Among 14 crystals of space group R32, the search looks for a volume per atom of 19.637 Å³, within 0.900 Å³. Each candidate receives its own calculation with PBE in the unnamed code. Below, the table shows the mean atomic mass of each candidate, available beforehand.

```
candidate  mean atomic mass (u)
HfTeSe5                  100.14
Ti2WN3                    53.60
Ca3MgN2                   28.76
Si5Ge2                    40.81
Ca3ScN2                   32.20
Sn3S5                     64.55
Zr3S2                     67.56
In                       114.82
Y                         88.91
ScNbTe3                  104.13
LiF                       12.97
Ca2Si3N3                  25.80
ZrC3                      31.81
Ge                        72.63
```

Among crystals of space group R32, a higher mean atomic mass mostly goes with a larger volume per atom, according to earlier results. The search uses this to choose candidates. The first candidate is ScNbTe3. Its volume per atom is 31.403 Å³. The value is too high, so Sn3S5, with a lower mean atomic mass of 64.55 u, comes next and gives 34.875 Å³. With Sn3S5, the result drifts away from the target, so the rule based on the mean atomic mass does not hold here. Since the value lies above the target, the search picks Ca2Si3N3, whose mean atomic mass of 25.80 u is lower. It gives 15.014 Å³. By a linear estimate, the target corresponds to a mean atomic mass of about 34.82 u. Of the candidates left, Ca3ScN2 with 32.20 u comes closest and returns 34.726 Å³. A straight line through the last two results reaches the target at a mean atomic mass near 27.30 u. Nearest among those left is Ca3MgN2 (28.76 u), with a result of 19.764 Å³. The crystal therefore fits the target, which ends the search.